# Tuning the volume per atom of La2Pt3Ru3B4 (P6/mmm) by biaxial strain in the (10-10) plane

At which biaxial strain in the (10-10) plane does the volume per atom of La2Pt3Ru3B4 (P6/mmm) come to 13.84 Å³, within 0.03 Å³? We answer this with calculations using PET-OMat-S in UPET 0.3.1. Runs are possible only at -3, -2, -1 and 0 %, and the search therefore stays within this set.

At -1 %, the first calculation yields 14.05 Å³. The current value is too high. Since stretching a crystal usually gives it more volume, the search moves to -2 %, which gives 13.90 Å³. We keep the direction and extend it to -3 %. The result is 13.74 Å³. Neither -3 % nor -2 % gives a result within the tolerance, although the target of 13.84 Å³ lies between them and no setting exists in between. The closer of the two is -2 % with 13.90 Å³. Drawing a straight line between both results, we estimate -2.4 %.